This search runs through 12 crystals that contain selenium one by one. It stops at an elastic constant C12 of 93.8 GPa, within 2.0 GPa. All calculations use PET-MAD-S 1.6 in UPET.

Each candidate has a volume per atom from earlier calculations. These are listed below.

```
candidate           volume per atom (Å³)
Ge2SeS (P4/mmm)                     21.2
Mg2Zn4Se3S3 (P3m1)                  22.2
Cd2HgTe2Se (P3m1)                   33.3
Cs4SeS4 (P-43m)                     37.8
TlBiTeSe (R3m)                      33.0
In2AgBiSe2 (I-4m2)                  31.3
CdHg2Se3 (P3m1)                     29.5
Bi4TeSe3 (R-3m)                     29.4
Cd2PbSe2S (P-3m1)                   24.0
CoPdSeO (R3m)                       13.8
CuSe (zinc blende)                  20.0
HgPbSeS (P3m1)                      32.8
```

Earlier results for crystals that contain selenium show a trend. Those with a larger volume per atom mostly have a lower elastic constant C12. This guides the choice.

1. First up: CdHg2Se3, with a calculated elastic constant C12 of 37.9 GPa.
2. The result is too low. Next is CoPdSeO, with a smaller volume per atom (13.8 Å³). It gives 94.6 GPa.

This is the crystal that was looked for. The search took two runs.